Using PET-OMat-S in UPET, we calculate the mean nearest-neighbour distance of 9 crystals that contain cadmium one at a time until we find one at 2.457 Å, within 0.020 Å.

For each candidate we already know the mean atomic mass, as shown below.

| candidate | mean atomic mass (u) |
|---|---|
| MgCd5SeS5 (P31m) | 68.8 |
| Cr2CdSe4 (spinel) | 76.0 |
| MgCdNF (P3m1) | 42.4 |
| CdCuS2 (R3m) | 60.0 |
| HgCdTe2 (Pmc2_1) | 142.1 |
| NaCdSb (P4/nmm) | 85.7 |
| MgZnCd3Te4Se (C222) | 101.6 |
| BaCd3O4 (Cmmm) | 67.3 |
| CdSnAsP (I2_12_12_1) | 84.3 |

For crystals that contain cadmium, previous results suggest that the mean atomic mass and the mean nearest-neighbour distance tend to rise together: a higher mean atomic mass mostly means a larger mean nearest-neighbour distance. The search makes use of this.

We started with Cr2CdSe4, which gives 2.571 Å. Since the value is too high, we picked MgCd5SeS5, which has a lower mean atomic mass of 68.8 u. The result is 2.540 Å. From a linear estimate through the last two points, the target corresponds to a mean atomic mass near 49.5 u. The closest candidate left is MgCdNF, at 42.4 u, which yields 2.073 Å. A linear estimate from the two most recent results gives a mean atomic mass of about 64.1 u. The nearest remaining crystal is BaCd3O4, with 67.3 u, and it gives 2.320 Å. After four runs, we stop here without a suitable crystal. To meet the target of 2.457 Å, the mean atomic mass should lie between 67.3 u and 68.8 u, as both our results and the search rule indicate. No remaining candidate has mean atomic mass in that interval. The closest we came was MgCd5SeS5, with 2.540 Å.